Screening crystals of two elements for a target minimum direct gap

The aim is to find which of 14 crystals of two elements has a minimum direct gap of 4.746 eV, within 0.200 eV. The minimum direct gap is calculated with TASK in GPAW, one candidate at a time. The calculations start from structures that had previously been relaxed with PBE.

For all candidates, the mean atomic mass is known in advance, as shown below.

<table>
<tr><th>candidate</th><th>structure</th><th>mean atomic mass (u)</th></tr>
<tr><td>HfO2</td><td>fluorite</td><td>70.2</td></tr>
<tr><td>SrTe2</td><td>Pa-3</td><td>114.3</td></tr>
<tr><td>CaF2</td><td>fluorite</td><td>26.0</td></tr>
<tr><td>CaS</td><td>P6_3/mmc</td><td>36.1</td></tr>
<tr><td>HfO2</td><td>I4_1/amd</td><td>70.2</td></tr>
<tr><td>SnO2</td><td>P4_2/nmc</td><td>50.2</td></tr>
<tr><td>SnO2</td><td>Pa-3</td><td>50.2</td></tr>
<tr><td>SnC</td><td>P3m1</td><td>65.4</td></tr>
<tr><td>GaSb</td><td>zinc blende</td><td>95.7</td></tr>
<tr><td>SnO2</td><td>Pbcn</td><td>50.2</td></tr>
<tr><td>AlAs</td><td>zinc blende</td><td>51.0</td></tr>
<tr><td>CaS</td><td>rock salt</td><td>36.1</td></tr>
<tr><td>SiSn</td><td>C2/c</td><td>73.4</td></tr>
<tr><td>CdF2</td><td>fluorite</td><td>50.1</td></tr>
</table>

Earlier results for crystals of two elements show that those with a higher mean atomic mass mostly have a smaller minimum direct gap. This trend guides the choice of the next candidate.

We begin with SrTe2, for which the calculation gives 2.486 eV. Since the last result is too low, GaSb is chosen next for its lower mean atomic mass of 95.7 u. The calculation gives 0.475 eV. The calculation for GaSb did not follow the rule of thumb, as its result lies further from the target. The mean atomic mass is thus only a rough guide, and the search proceeds. To raise the value toward the target, we move to a lower mean atomic mass with SnO2 (P4_2/nmc), whose mean atomic mass is 50.2 u. Its result is 2.183 eV. To raise the value toward the target, we move to a lower mean atomic mass with CaS (P6_3/mmc), whose mean atomic mass is 36.1 u. Its result is 4.758 eV. This crystal is therefore the one that was looked for, and the search ends here.